Out of 15 crystals that contain phosphorus, we want the one with a shear modulus of 40 GPa within 1 GPa. The shear modulus comes from PET-OMAD-S calculations in UPET, done candidate by candidate.

Before starting, it helps to have the mean nearest-neighbour distance of each candidate at hand. These values come from earlier calculations:

| candidate | structure | mean nearest-neighbour distance (Å) |
|---|---|---|
| Ga3In3Sb5P | Cm | 2.60 |
| Al4Sb3P | P-43m | 2.51 |
| Ga5SbAs2P2 | I-4m2 | 2.43 |
| Al4SbP2N | P-4m2 | 2.25 |
| AlGa2In3P6 | Cm | 2.40 |
| K3P | P6_3/mmc | 3.26 |
| Al3AsP2 | Pmn2_1 | 2.38 |
| AlIn4As3P2 | Cm | 2.51 |
| Al5In3Sb3As2P3 | Pm | 2.48 |
| Cu2GeSnP4 | I-4 | 2.29 |
| Ga7Sb3As3P | P1 | 2.46 |
| Al6As5P | Cm | 2.42 |
| InBAsP | Pmm2 | 2.18 |
| InP | NiAs type | 2.75 |
| In6AsP5 | Cm | 2.55 |

Among crystals that contain phosphorus, a larger mean nearest-neighbour distance mostly goes with a lower shear modulus, according to earlier results. This tells us where to look first.

Our first calculation is for Ga3In3Sb5P: 23 GPa. Below target, so we go to InBAsP, whose mean nearest-neighbour distance is smaller at 2.18 Å. Result: 40 GPa. This is close enough to the target of 40 GPa, and the search ends with this crystal after two runs.